**Searching among films that contain aluminium for a set value of electron affinity**

We look for a crystal among 11 films that contain aluminium whose electron affinity is 2.4 eV, to within 0.1 eV. Each candidate is calculated in turn, using PBE in CP2K. Structural relaxation was done separately, using PBEsol. The band gap of each candidate is known from earlier calculations. The values are listed below.

<table>
<tr><th>candidate</th><th>crystal structure</th><th>film</th><th>band gap (eV)</th></tr>
<tr><td>AlInO3(100)</td><td>C2/m</td><td>6.3 Å</td><td>2.6</td></tr>
<tr><td>LiAlO2(11-20)</td><td>R-3m</td><td>7.0 Å</td><td>3.3</td></tr>
<tr><td>AlGa4As5(100)</td><td>Imm2</td><td>6.0 Å</td><td>0.2</td></tr>
<tr><td>Al3InN4(11-20)</td><td>P3m1</td><td>8.0 Å</td><td>1.5</td></tr>
<tr><td>AlInCu2O4(11-20)</td><td>R-3m</td><td>6.1 Å</td><td>0.3</td></tr>
<tr><td>Al2Ga3Sb5(11-20)</td><td>R3m</td><td>4.3 Å</td><td>1.2</td></tr>
<tr><td>La2ScAlO6(11-20)</td><td>R-3</td><td>5.6 Å</td><td>3.9</td></tr>
<tr><td>AlGaO3(001)</td><td>C2/m</td><td>11.1 Å</td><td>1.9</td></tr>
<tr><td>VAlC2(11-20)</td><td>R3m</td><td>6.5 Å</td><td>0.6</td></tr>
<tr><td>Al2InAs3(11-20)</td><td>P3m1</td><td>4.1 Å</td><td>1.8</td></tr>
<tr><td>Al2InAsP2(11-20)</td><td>P3m1</td><td>4.0 Å</td><td>2.1</td></tr>
</table>

The choice of candidates follows a trend seen in earlier results for films that contain aluminium. In these, a larger band gap usually comes with a smaller electron affinity. The first candidate is VAlC2(11-20). Its electron affinity comes out as 3.9 eV. The value is above the target. The next candidate needs a larger band gap. AlInO3(100) has 2.6 eV and gives 4.1 eV. Contrary to expectation, AlInO3(100) moved the result away from the target. The band gap is only a rough guide. To bring the value down, I go to a crystal with a larger band gap: La2ScAlO6(11-20) (3.9 eV). It gives 1.9 eV. A straight line through the last two results puts the target at a band gap of about 3.6 eV. Of the crystals left, LiAlO2(11-20) comes nearest with 3.3 eV, and it gives 2.4 eV. This matches the target of 2.4 eV within the tolerance. It is the crystal that was sought.